# AlCuO2 (R-3m): adjusting pressure to reach a set elastic constant C11

Runs with PBEsol in VASP 6.6.1 search for the pressure that brings the elastic constant C11 of AlCuO2 (R-3m) to 315 GPa, within 2 GPa. At 0, 2, 4, 6 and 8 GPa a run is possible, and at no other setting.

At 0 GPa, the first result is 302 GPa.

Run one took an extreme setting and fell short. Settings on one side are all that is left. Trying 4 GPa gives 325 GPa.

The last two results, joined by a straight line, point to about 2.3 GPa. At 2 GPa, the closest setting, the value is 314 GPa.

That is within the tolerance of the target, so the search ends.